## The minimum direct gap of crystals of four elements and a search for a chosen value

We are looking for a crystal among 10 crystals of four elements whose minimum direct gap is 1.05 eV to within 0.10 eV. The minimum direct gap is calculated for one candidate after another, using HSE06@PBE in GPAW 26.7.0. Keep in mind that a different method, PBEsol, was used to relax the crystal structures before these calculations were done. The mean atomic mass is already known for every candidate and is listed in the table below.

```json
[
  {"candidate": "Ba2ZnMoO6", "structure": "Fm-3m", "mean atomic mass (u)": 53.20},
  {"candidate": "MgPbTeSe", "structure": "Pmm2", "mean atomic mass (u)": 109.52},
  {"candidate": "Ba2InSbO6", "structure": "R-3", "mean atomic mass (u)": 60.72},
  {"candidate": "Al5InAg6O12", "structure": "P-31m", "mean atomic mass (u)": 45.37},
  {"candidate": "AlGaInP3", "structure": "C222_1", "mean atomic mass (u)": 50.74},
  {"candidate": "Na2TeH2O", "structure": "Pm", "mean atomic mass (u)": 31.93},
  {"candidate": "AlGa5As2P4", "structure": "Cm", "mean atomic mass (u)": 54.11},
  {"candidate": "Li2WSnO6", "structure": "P4/m", "mean atomic mass (u)": 41.24},
  {"candidate": "MgZnTeSe", "structure": "P3m1", "mean atomic mass (u)": 74.06},
  {"candidate": "Cd5TeSe2S2", "structure": "Imm2", "mean atomic mass (u)": 91.17}
]
```

Our choice was guided by earlier results for crystals of four elements, which show that those with a higher mean atomic mass mostly have a smaller minimum direct gap.

Our first choice is Li2WSnO6, with a calculated minimum direct gap of 4.24 eV.

Since we are above the target, we look for a higher mean atomic mass. For MgPbTeSe it is 109.52 u, and the result is 0.67 eV.

The result is below the target. Following the rule of thumb, we turn to a lower mean atomic mass and try MgZnTeSe (74.06 u), which gives 2.54 eV.

We need to bring the value down, so the next crystal should have a higher mean atomic mass. We pick Cd5TeSe2S2 (91.17 u) and get 1.09 eV.

This crystal is therefore the one we set out to find, with 1.05 eV as the target, and no further candidates needed checking.